**Al2AsP (P-4m2): reaching a target uniaxial stress by varying the strain along [001] under uniaxial stress**

For Al2AsP (P-4m2), the task is to find the strain along [001] under uniaxial stress at which the uniaxial stress comes to -1.83 GPa, give or take 0.20 GPa. The runs were done with PET-OMAD-S in UPET. Keep in mind that we can only run the calculations at -3, -1.5, +1.5 and +3 %, so the answer has to be one of those settings.

A first run at +3 % gives 2.28 GPa. The current result is too high, and more stretching needs more tensile stress. Putting those two together, the next setting to try was -1.5 %. It gave -0.98 GPa.

The last two points, joined by a straight line, hit the target at about -2.7 %. The nearest setting to that is -3 %, which comes out at -1.92 GPa. This is close enough to the target of -1.83 GPa, and the search ends after three runs.